For TiH2 (I4/mmm), the aim is to find the pressure at which the elastic constant C11 comes to 243 GPa, within 4 GPa, using PET-OMAD-S calculations in UPET 0.3.1. Within this work, runs are possible at 0, 3, 6, 9 and 12 GPa and at no other settings.

The first run, at 0 GPa, gives 202 GPa. Because the opening run already used the outermost setting and came out too low, the search could move in one direction only. The next run used 3 GPa, with the result 226 GPa.

The last two runs, joined by a straight line, place the target at about 5.1 GPa. At 6 GPa, the nearest setting to that, the result is 245 GPa. Here the tolerance is met, and the search stops after three runs in total.